We seek the pressure at which the elastic constant C11 of Be (hcp) equals 279 GPa to within 2 GPa. The calculations use PET-OMAD-S as implemented in UPET. Runs are limited to 0, 1.5, 3, 4.5 and 6 GPa, and no intermediate settings are available.

The first run, at 4.5 GPa, gives 314 GPa. Because this is above the target and one run cannot show the trend, a second run at 6 GPa is needed. It yields 321 GPa. Since the last step moved away from the target, the next setting is 3 GPa, in the opposite direction. The result is 305 GPa. The direction was correct, but the step was not large enough, so a run at 1.5 GPa follows. It yields 294 GPa. A straight line through the last two runs reaches the target at about -0.5 GPa. The nearest available setting is 0 GPa, which gives 280 GPa. The target value is thus reached within the tolerance, and the search ends at this point.

For reference, every run discussed so far is summarised below, in the order in which it was made.

| pressure (GPa) | C11 (GPa) |
|---|---|
| 4.5 | 314 |
| 6 | 321 |
| 3 | 305 |
| 1.5 | 294 |
| 0 | 280 |